Searching over strain along [100] under uniaxial stress for a target mean nearest-neighbour distance in Sn5Se3S2 (R-3m)

Our question: at what strain along [100] under uniaxial stress does the mean nearest-neighbour distance of Sn5Se3S2 (R-3m) reach 2.9612 Å, within 0.0010 Å? We answer it with PBE calculations in SIESTA 5.4.2. The available settings are -3, -2, -1 and 0 %. No values in between can be computed here.

We begin with a run at -1 %. It returns 2.9792 Å. We are too high at the moment. Recall that stretching a crystal usually moves its atoms apart. This points us to -2 %, which gives 2.9695 Å. A linear estimate from the last two runs puts the target near -2.9 %. We take the closest setting we have, -3 %. The result is 2.9615 Å. This is within the tolerance, and the search ends. In total we made three runs.